Density of MgZnO2 (R3m) as a function of biaxial strain in the (0001) plane, and where it meets the target

We want to know at which biaxial strain in the (0001) plane the density of MgZnO2 (R3m) comes to 4.32 g/cm³, give or take 0.01 g/cm³. The calculations were done with rigid-ion Morse in LAMMPS. Keep in mind that we can run it at -4.5, -3, -1.5 and 0 %, and at no other setting.

The first run was at -4.5 %, with a result of 4.49 g/cm³. The value so far is too high. Since stretching a crystal usually lowers its density, the next setting belongs on the side that corrects this, so I tried -3 %, which gives 4.41 g/cm³. A straight line through the last two runs reaches the target at about -1.3 %. The nearest setting available is -1.5 %, which gave 4.33 g/cm³. That meets the target within the tolerance, so there was no need to go further. In all, the search used three runs.